At which biaxial strain in the (0001) plane does the strain normal to the plane of ReMoTe2S2 (P3m1) reach −0.71 %, give or take 0.10 %? Calculations with PBE+D3(BJ) in GPAW 26.7.0 can answer that. Runs are possible at -2, -1, +1 and +2 %, and at no other settings.

To begin with, a run at +2 % gives −1.34 %.

The value so far is too low. Since a crystal that is stretched in a plane usually gets thinner across it, the next setting to try is +1 %, which gives −0.68 %.

With this result inside the tolerance, the search is complete after two runs.

Between the runs, an interpolation puts the exact value of −0.71 % at about +1.05 %.